Matching a wanted formation energy across crystals of four elements

The task: find one of 12 crystals of four elements whose formation energy is −2.86 eV/atom, within 0.09 eV/atom. We calculate candidates one by one with r2SCAN in VASP. Here is the mean nearest-neighbour distance of each candidate, as known from earlier calculations.

```
candidate,structure,mean nearest-neighbour distance (Å)
ZnCd5Te3Se3,Cm,2.66
ZrSi2GeO8,Pm,1.83
Ge4SnTe4Se,R3m,2.82
Th2AsPTe2,P-4m2,3.08
BaZr2PbO6,Cm,2.17
TaNbCN,R3m,2.19
Zr2NbCN2,Imm2,2.25
Zn4Si3GeN8,P-4,1.83
LaYH2O4,P-1,1.63
BaSc2FeO6,R-3,2.01
ZrTiTa4Si12,P2,2.56
Zn3Cd3Te4S2,Pm,2.55
```

Earlier data on crystals of four elements show a trend. Those with a larger mean nearest-neighbour distance mostly also have a higher formation energy. We let this trend guide the search.

We start with Zn4Si3GeN8. The result is −0.84 eV/atom.

We need a lower value, so we move to a smaller mean nearest-neighbour distance. LaYH2O4 has 1.63 Å and gives −2.85 eV/atom.

This crystal meets the target. No further calculation is needed.